Here we look for a crystal among 11 crystals that contain niobium with a mean nearest-neighbour distance of 2.1773 Å, within 0.0200 Å, calculating the mean nearest-neighbour distance with r2SCAN in GPAW candidate by candidate.

The table below gives the known mean atomic mass for each candidate.

```json
[
  {"candidate": "TiTaNb2C4", "structure": "P2/m", "mean atomic mass (u)": 57.8},
  {"candidate": "TaNb3VN5", "structure": "Cm", "mean atomic mass (u)": 58.1},
  {"candidate": "Nb3Rh", "structure": "Pm-3n", "mean atomic mass (u)": 95.4},
  {"candidate": "Sr2NbPbO6", "structure": "P4/mmm", "mean atomic mass (u)": 57.1},
  {"candidate": "Hf2TiNbSi4", "structure": "Pmmm", "mean atomic mass (u)": 76.3},
  {"candidate": "TaNb2C3", "structure": "Cm", "mean atomic mass (u)": 67.1},
  {"candidate": "Hf3Nb5C2N6", "structure": "Amm2", "mean atomic mass (u)": 69.3},
  {"candidate": "NbWO4", "structure": "I-4m2", "mean atomic mass (u)": 56.8},
  {"candidate": "NbMo", "structure": "CsCl type", "mean atomic mass (u)": 94.4},
  {"candidate": "Nb4V2C3", "structure": "P-3m1", "mean atomic mass (u)": 56.6},
  {"candidate": "Ti3NbSi4Ge4", "structure": "C2", "mean atomic mass (u)": 53.3}
]
```

The choice here is guided by earlier results for crystals that contain niobium, where a higher mean atomic mass has mostly come with a larger mean nearest-neighbour distance.

First up is NbMo, with a result of 2.7893 Å. Too high. Moving to a lower mean atomic mass, the next choice is TaNb3VN5 (58.1 u), which yields 2.1642 Å. The result falls within the tolerance, so this crystal is the answer and no more candidates need checking.